Sought is the one among 11 crystals that contain selenium whose density equals 6.86 g/cm³ within 0.10 g/cm³. Each candidate is calculated in turn with PET-OMAD-S using UPET 0.3.1.

The mean atomic mass, already known, is listed for each candidate below.

| candidate | mean atomic mass (u) |
|---|---|
| Cd5SeS4 (R3m) | 77 |
| Cd8TeSe3S4 (P3m1) | 87 |
| HgCdSe2 (R3m) | 118 |
| Mg4SnTe4Se (R3m) | 81 |
| Ge4Te3Se (R3m) | 94 |
| CdCu2SnSe4 (I-4) | 84 |
| Cd3PbSe4 (Pm-3m) | 108 |
| Li2HgSiSe4 (I-42m) | 70 |
| Cd8Te3Se4S (R3m) | 102 |
| Zn4TeSe2S (Amm2) | 72 |
| BeHg4Te4Se (R3m) | 140 |

Since earlier results for crystals that contain selenium show a higher density mostly where the mean atomic mass is higher, the candidates are chosen with this in mind.

The first candidate is BeHg4Te4Se, with a density of 7.54 g/cm³. This is too high, so a crystal with a lower mean atomic mass comes next: HgCdSe2, whose mean atomic mass is 118 u. It gives 6.87 g/cm³. With this crystal found, the search is complete after two runs.